Using SevenNet-0+D3(BJ) in SevenNet, we calculate the maximum zone-centre phonon frequency without LO shift of 12 crystals of space group Immm one by one until a value of 645 cm⁻¹, within 10 cm⁻¹, is found. For every candidate we already know the mean atomic mass, as given in the following table.

<table>
<tr><th>candidate</th><th>mean atomic mass (u)</th></tr>
<tr><td>Sc6AlN7</td><td>28.2</td></tr>
<tr><td>Sc2InN3</td><td>41.1</td></tr>
<tr><td>Y2InN3</td><td>55.8</td></tr>
<tr><td>Al2InN3</td><td>35.1</td></tr>
<tr><td>Sc6GaN7</td><td>31.3</td></tr>
<tr><td>Lu2InN3</td><td>84.5</td></tr>
<tr><td>YSc6N7</td><td>32.6</td></tr>
<tr><td>Ga2InN3</td><td>49.4</td></tr>
<tr><td>Zr2HfSiO8</td><td>43.1</td></tr>
<tr><td>HfTi2SiO8</td><td>35.9</td></tr>
<tr><td>Sc4InN5</td><td>36.5</td></tr>
<tr><td>Li2CuO2</td><td>21.9</td></tr>
</table>

To guide the choice, we rely on earlier results for crystals of space group Immm: in these, a higher mean atomic mass is mostly found together with a lower maximum zone-centre phonon frequency without LO shift. The search opens with Sc6AlN7, which gives 711 cm⁻¹. To bring the value down, the next candidate is Sc4InN5, with a higher mean atomic mass, namely 36.5 u. Its result is 604 cm⁻¹. Drawing a straight line through the last two results, we expect the target near a mean atomic mass of 33.3 u. The closest remaining candidate is YSc6N7 (32.6 u), which yields 652 cm⁻¹. This crystal therefore meets the target of 645 cm⁻¹ within the tolerance, and the search ends after three runs.